## Finding a target ionisation energy among films with (100) faces

The question was which of 10 films with (100) faces had an ionisation energy of 7.4 eV, within 0.1 eV. It was answered by LDA calculations in VASP, one candidate after another. Before these calculations, all structures were relaxed with r2SCAN. Before the search, the band gap of each candidate was already known from earlier calculations:

\begin{tabular}{lrrr}
\hline
candidate & crystal structure & film & band gap (eV) \\
\hline
In3SbAsP(100) & Imm2 & 8.7 Å & 0.53 \\
CO2(100) & P4\_12\_12 & 4.0 Å & 4.64 \\
Sr2TiSnO6(100) & I4/m & 11.2 Å & 2.67 \\
SiGe(100) & Iba2 & 6.8 Å, H-capped & 0.60 \\
NbVBi2O8(100) & I-4m2 & 11.1 Å & 2.52 \\
InI(100) & Cmcm & 9.5 Å & 1.71 \\
ThSeO(100) & P4/nmm & 10.0 Å & 1.37 \\
Si3Sn(100) & P2/m & 22.8 Å, H-capped & 0.22 \\
Cd3SeS2(100) & Imm2 & 8.4 Å & 1.43 \\
Ga5AsP3N(100) & Imm2 & 7.5 Å & 0.42 \\
\hline
\end{tabular}

Candidates were chosen using a trend seen in earlier results for films with (100) faces, where a larger band gap mostly came with a higher ionisation energy.

1. The first candidate was Cd3SeS2(100), with an ionisation energy of 6.1 eV.
2. The value fell short of the target, so the search moved to a larger band gap, taking Sr2TiSnO6(100) (2.67 eV). It gave 6.6 eV.
3. This was too low, so a crystal with a larger band gap came next: CO2(100), with a band gap of 4.64 eV. It gave 8.3 eV.

No crystal was found. Over three runs, the computed values, together with the search rule, narrowed the expected band gap to the range from 2.67 eV to 4.64 eV. No untried candidate lay in this range. The closest computed value was 6.6 eV, for Sr2TiSnO6(100).